# Finding the biaxial strain in its plane that gives TiSn2Se6 (single layer) a chosen film height

At what biaxial strain in its plane is the film height of TiSn2Se6 (single layer) equal to 3.061 Å, within 0.005 Å? r2SCAN calculations in VASP give the answer. The available settings are 0, +1, +2 and +4 %, and no others can be run.

The first run, at 0 %, gives 3.160 Å. Starting at the extreme setting left a value that is too high. Every remaining setting lies on one side. The next run uses +2 % and gives 3.113 Å. A straight line through the last two runs reaches the target at about +4.2 %. The nearest available setting is +4 %, which gives 3.064 Å. That result is close enough to 3.061 Å. The search stops after three runs.